Finding a crystal with a given net spin moment per atom among films that contain vanadium

We search 10 films that contain vanadium for one with a net spin moment per atom of 1.189 μB. A deviation of up to 0.040 μB is accepted. Each candidate is calculated in turn with PBE in SIESTA. For each candidate, earlier calculations provide the mean nearest-neighbour distance. The table collects these values.

| candidate | crystal structure | film | mean nearest-neighbour distance (Å) |
|---|---|---|---|
| V2SeS(11-20) | – | 7 Å, S at the surface | 2.4270 |
| V2PSe(11-20) | – | 7 Å, P at the surface | 2.4026 |
| VO2(100) | P4_2/mnm | 4.5 Å | 1.7963 |
| VSe(11-20) | – | 7 Å, Se at the surface | 2.5305 |
| Ti2V3Fe5(110) | – | 10 Å, Ti at the surface | 2.4138 |
| V2Sn3O10(001) | – | 8 Å, V at the surface | 1.9169 |
| V2SeO3(100) | – | 9 Å, Se at the surface | 1.9506 |
| V2SO3(100) | – | 9 Å, S at the surface | 1.9221 |
| VPt3(100) | I4/mmm | 5.8 Å | 2.7024 |
| VNi4Si2Ge(100) | – | 9 Å, V at the surface | 2.3444 |

We use a rule from earlier results for films that contain vanadium. In these crystals, the net spin moment per atom mostly rises with the mean nearest-neighbour distance. So a larger mean nearest-neighbour distance points to a larger net spin moment per atom.

First, VSe(11-20) is calculated. Its net spin moment per atom is 1.268 μB. The value lies above the target. So the next candidate should have a smaller mean nearest-neighbour distance. We take V2SeS(11-20), whose mean nearest-neighbour distance is 2.4270 Å. The result is 1.211 μB. This crystal meets the target within the tolerance. No further candidates are needed.